We search for the pressure that brings the mean nearest-neighbour distance of LaLuAl2O6 (I-42m) to 1.985 Å within 0.001 Å, using SevenNet-0 in SevenNet. The setup permits calculations at 0, 1.5, 3 and 6 GPa and at no other settings.

Starting at 0 GPa, the result is 2.003 Å. The current result is too high, and pressure usually brings the atoms closer together. The search therefore tries 3 GPa next and obtains 1.994 Å. A straight line through the last two runs reaches the target at about 6.0 GPa. The nearest available setting is 6 GPa, which gives 1.985 Å. This lies within the tolerance around the target of 1.985 Å, so the search stops after three runs.